The aim is to find the biaxial strain in the (0001) plane for which In5Sb2As2P (R3m) has a volume per atom of 32.558 Å³, to within 0.070 Å³. Calculations with PBE, carried out in VASP, serve this purpose. Calculations can be performed only at the following settings: -1, 0, +1 and +2 %.

The search begins at 0 %, where the result is 31.642 Å³. It is known that stretching a crystal usually gives it more volume. As the value at this stage is too low, the search proceeds to +1 %, which gives 32.095 Å³.

The last two runs, joined by a straight line, indicate the target at roughly +2.0 %. The closest setting that can be used is +2 %, where the result is 32.547 Å³. The value falls within the accepted tolerance, which brings the search to an end after three runs.